For VCoSi (half-Heusler), we seek the thickness of a film with (110) faces at which the mean nearest-neighbour distance comes to 2.3243 Å within 0.0040 Å, using MACE-MPA-0 calculations in MACE 0.3.16. Calculations are available only at 3.8, 7.7, 11.5 and 15.3 Å, so the answer must be chosen from these settings.

At 11.5 Å, the starting point, the result is 2.3081 Å. The value is too low so far, and the direction of change is not yet known, so 3.8 Å is tried next. The result is 2.2421 Å. After the step in the wrong direction, the search reverses and continues at 15.3 Å with a result of 2.3233 Å. This meets the target of 2.3243 Å within the tolerance, and no further runs are needed.